### Looking among films that contain iron for one with a given maximum atomic spin moment

The search covers 12 films that contain iron, looking for a maximum atomic spin moment of 2.44 μB within 0.05 μB, and each candidate is calculated individually with LDA in CP2K 2026.2. These calculations start from structures that had already been relaxed with PBEsol.

For each candidate, the density of states near the Fermi level is known from previous calculations and is shown below.

| candidate | crystal structure | film | DOS within 0.2 eV of the Fermi level (states/eV per atom) |
|---|---|---|---|
| AlFe3(111) | Cu3Au type | 8.3 Å | 0.88 |
| Fe3Ni(111) | Cu3Au type | 6.0 Å | 1.19 |
| Fe3Ge(111) | Cu3Au type | 8.3 Å | 0.72 |
| MgFe2O3(001) | I4/mmm | 6.4 Å | 0.82 |
| FeCo(010) | Cmmm | 8.0 Å | 0.91 |
| Fe3Ge2(11-20) | P-6m2 | 3.9 Å | 1.06 |
| Fe2MoB4(001) | Immm | 6.3 Å | 0.57 |
| FeB4(010) | Pnnm | 5.3 Å | 0.43 |
| FeNi(100) | C2/m | 4.1 Å | 1.18 |
| Fe4B3(001) | C2/c | 3.7 Å | 0.82 |
| Mn2Fe3(100) | C2/m | 5.7 Å | 1.45 |
| FeNiB(010) | Ima2 | 10.0 Å | 0.74 |

The choice of candidates is guided by earlier results for films that contain iron, in which a higher density of states near the Fermi level has mostly gone together with a larger maximum atomic spin moment.

1. Starting with Fe2MoB4(001), the calculation gives 1.77 μB.
2. Being too low, this calls for a candidate with a density of states near the Fermi level that is higher. MgFe2O3(001), at 0.82 states/eV per atom, gives 3.69 μB.
3. Drawing a straight line through the two most recent results suggests a density of states near the Fermi level near 0.66 states/eV per atom, so the next candidate is Fe3Ge(111), with 0.72 states/eV per atom, which yields 2.43 μB.

This is the one we were after, which ends the search after three runs.